Selecting one of the crystals of space group I4/mcm by its volume per atom

The search covers 15 crystals of space group I4/mcm. The goal is a volume per atom within 1.0 Å³ of 18.6 Å³, computed with PBE in the unnamed code for one candidate after another.

The candidates and their known mean atomic masses:

\begin{tabular}{lr}
\hline
candidate & mean atomic mass (u) \\
\hline
SrO3 & 33.9 \\
Rb2Mg & 65.1 \\
B & 10.8 \\
Zr2C & 64.8 \\
C & 12.0 \\
CaZrSe3 & 73.6 \\
Ta5AlB2 & 119.2 \\
RbAs2 & 78.4 \\
TeS2 & 63.9 \\
SrTiO3 & 36.7 \\
InCdTe2 & 120.6 \\
CaO & 28.0 \\
Ti2B & 35.5 \\
AlC2 & 17.0 \\
Os & 190.2 \\
\hline
\end{tabular}

The choice follows a trend from earlier results for crystals of space group I4/mcm: where the mean atomic mass is higher, the volume per atom is mostly larger as well. We begin with RbAs2. Its volume per atom comes out as 39.4 Å³. Since the value exceeds the target, we pick B, with a lower mean atomic mass of 10.8 u. Its result is 11.9 Å³. The last two results, joined by a straight line, point to a mean atomic mass of roughly 27.3 u. Among those left, CaO is closest at 28.0 u, and its result is 18.8 Å³. With this result, the crystal fits the target of 18.6 Å³, and no further candidates are needed. The search took three runs.